### Finding the biaxial strain in the (100) plane that gives Ni2SiGe (Pmc2_1) a target volume per atom

At which biaxial strain in the (100) plane does the volume per atom of Ni2SiGe (Pmc2_1) reach 12.487 Å³, within 0.007 Å³? I answer this with PET-MAD-S 1.6 calculations in UPET. The available settings are -1.5, -1, -0.5 and 0 %, and I have no runs between them.

The first run, at 0 %, gives 12.619 Å³.

The last result was too high. Since stretching a crystal usually gives it more volume, the target lies toward -0.5 %, and that run gave 12.574 Å³.

A straight line through the last two runs reaches the target at about -1.47 %. The nearest available setting is -1.5 %, which gives 12.487 Å³.

With this, the search is done. The result is within the tolerance, and it took three runs.

The table below lists all runs described above, in the order I made them.

| strain (%) | volume per atom (Å³) |
|---|---|
| 0 | 12.619 |
| -0.5 | 12.574 |
| -1.5 | 12.487 |